### Screening of crystals of space group P-3m1 for a set formation energy

rev-vdW-DF2 calculations in CP2K are run one candidate at a time to find which of 13 crystals of space group P-3m1 has a formation energy of −0.548 eV/atom, within 0.080 eV/atom. The table below lists the mean nearest-neighbour distance of each candidate, taken from earlier calculations.

| candidate | mean nearest-neighbour distance (Å) |
|---|---|
| HfTa2C3 | 2.243 |
| Cs2PtF6 | 2.239 |
| Ti2SnS6 | 2.487 |
| GeSb4Te7 | 3.067 |
| WSn3Se8 | 2.715 |
| PtSnSe2S2 | 2.586 |
| Ta2VC3 | 2.171 |
| Rb2PtF6 | 2.193 |
| K2PtF6 | 2.160 |
| HfSnS4 | 2.582 |
| ZrNb2N3 | 2.233 |
| Zr2TaC3 | 2.288 |
| Na2PtF6 | 2.104 |

In earlier results for crystals of space group P-3m1, crystals with a larger mean nearest-neighbour distance mostly show a higher formation energy, and the candidates are chosen accordingly.

Starting with WSn3Se8, the formation energy comes out as −0.218 eV/atom.

Too high. Next comes PtSnSe2S2, whose mean nearest-neighbour distance is smaller at 2.586 Å, and it gives −0.366 eV/atom.

Drawing a straight line through the last two results points to a mean nearest-neighbour distance of about 2.427 Å. Ti2SnS6, with 2.487 Å, is nearest among those left and gives −1.149 eV/atom.

From a linear estimate through the last two results, the target lies near a mean nearest-neighbour distance of 2.563 Å. The closest remaining candidate is HfSnS4, at 2.582 Å, giving −1.098 eV/atom.

After four runs, no crystal matching the target of −0.548 eV/atom was found. The results and the search rule place the required mean nearest-neighbour distance between 2.582 Å and 2.586 Å. No remaining candidate lies in this interval. Closest so far: PtSnSe2S2, with −0.366 eV/atom.